### Selection of a crystal with a target formation energy from crystals of four elements

A formation energy of -0.530 eV/atom, within 0.100 eV/atom, was sought among 15 crystals of four elements by calculating one candidate at a time with SevenNet-l3i5 in SevenNet. The following table gives the known mean atomic mass of every candidate.

```
candidate    structure  mean atomic mass (u)
Mg3ScGaO6          R3m                  25.8
HfNbVSi6            P2                  54.5
LaTa2AgO7        I-4m2                  65.5
MgZnCd2S4         P3m1                  55.3
NaAgPdH4        P4/nmm                  34.5
AlRuBi2O6          R-3                  64.2
BaZr2GeO6         Pmm2                  48.8
Y4AsClO4          C2/m                  53.0
Ba2SrSn3O9      P4/mmm                  57.5
TiTaNb3Ru5          Pm                 101.3
Zn5Hg2TeS6         R3m                  74.9
BaCaSn2O6         Pmm2                  51.1
Zr4Ti4ZnAg3       I4mm                  78.8
HfTaSnC           P3m1                 122.5
Zn2CdHg3O6        P3m1                  78.4
```

Among crystals of four elements, a higher mean atomic mass has been found in earlier results to go mostly with a higher formation energy, and the choice of candidates was guided accordingly. The calculation for TiTaNb3Ru5, taken first, gave -0.345 eV/atom. As the value exceeded the target, Zr4Ti4ZnAg3, whose mean atomic mass is lower at 78.8 u, was calculated next and gave -0.102 eV/atom. The result for Zr4Ti4ZnAg3 moved away from the target, contrary to the rule of thumb, so the mean atomic mass does not alone determine the outcome. The search was continued. A crystal with a lower mean atomic mass was needed after this high value, and LaTa2AgO7, at 65.5 u, was calculated, giving -2.651 eV/atom. A straight line through the last two results indicates a mean atomic mass near 76.6 u. Among those left, Zn5Hg2TeS6 (74.9 u) is nearest and gave -0.525 eV/atom. The search was accordingly concluded, this crystal being the one that was looked for.